# Matching a wanted maximum zone-centre phonon frequency without LO shift within a set of crystals of space group P6_3/mmc that contain molybdenum

This search looks among 10 crystals of space group P6_3/mmc that contain molybdenum for one with a maximum zone-centre phonon frequency without LO shift of 309 cm⁻¹, within 20 cm⁻¹. Candidates are calculated one by one with SevenNet-0 in SevenNet.

For each candidate, earlier calculations provide the volume per atom. These values are given in the table.

| candidate | volume per atom (Å³) |
|---|---|
| MoB2 | 9.25 |
| Ni2Mo | 12.13 |
| VMo2N | 12.47 |
| Mo3Sn | 17.16 |
| Ti2Mo2SiC3 | 11.76 |
| WMo2N3 | 10.25 |
| CrMo2N | 12.17 |
| TiMo2N | 13.14 |
| VMo2N3 | 9.75 |
| WMo2N | 13.25 |

Among crystals of space group P6_3/mmc that contain molybdenum, a larger volume per atom mostly goes with a lower maximum zone-centre phonon frequency without LO shift. This follows from earlier results and guides the search.

1. TiMo2N is the first candidate. It gives 558 cm⁻¹.
2. This is too high, so the next candidate has a larger volume per atom: Mo3Sn, with 17.16 Å³. It gives 202 cm⁻¹.
3. The value falls short of the target. WMo2N, whose volume per atom is smaller at 13.25 Å³, is calculated next. It gives 452 cm⁻¹.

The screening stops here with no hit. By the guiding rule and the data so far, the volume per atom of the wanted crystal should lie between 13.25 Å³ and 17.16 Å³. Among the untried candidates, none has a volume per atom in this window. The closest value came from Mo3Sn: 202 cm⁻¹.